Finding the biaxial strain in the (001) plane that gives HfTiPb2O6 (I4/m) a target volume per atom

We looked for the biaxial strain in the (001) plane that brings the volume per atom of HfTiPb2O6 (I4/m) to 13.09 Å³ (tolerance 0.02 Å³), calculating with PBE in Quantum ESPRESSO. Only -2.25, -1.5, -0.75 and 0 % can be used as settings for the runs.

At 0 % the result is 13.34 Å³.

So far the result is too high, and stretching a crystal usually gives it more volume. That points to -1.5 %, which gives 13.10 Å³.

Close enough to 13.09 Å³, so the search is complete.